# Which of the crystals that contain antimony has the wanted effective hole mass?

Task: which of 8 crystals that contain antimony has an effective hole mass of 0.642 mₑ, within 0.020 mₑ? We calculate the effective hole mass with PW91 in GPAW 26.7.0, one candidate at a time. The structures used here come from an earlier relaxation with PBE, which is another method. For each candidate, the band gap is known from earlier work. Here are the values.

| candidate | band gap (eV) |
|---|---|
| InTl2SbS4 (P-42m) | 1.0 |
| Li3SbAs2O6 (C2/m) | 0.6 |
| InTl2SbS4 (P-42c) | 1.0 |
| K2Pb2SbP (P3m1) | 0.3 |
| Co2SbAsS2 (P2_1) | 0.5 |
| Sb4Te3S3 (C2/m) | 0.3 |
| Li16Sb2N8O (R-3) | 2.4 |
| Al4Sb2AsP (Fmm2) | 0.9 |

Earlier results for crystals that contain antimony show a pattern. Those with a larger band gap mostly have a larger effective hole mass. This guides our choice.

First we calculate Li16Sb2N8O. Its effective hole mass is 0.833 mₑ.

The result is too high. Next comes a crystal with a smaller band gap. We take InTl2SbS4 (P-42m) (1.0 eV) and get 0.651 mₑ.

This matches the target of 0.642 mₑ. The search ends here.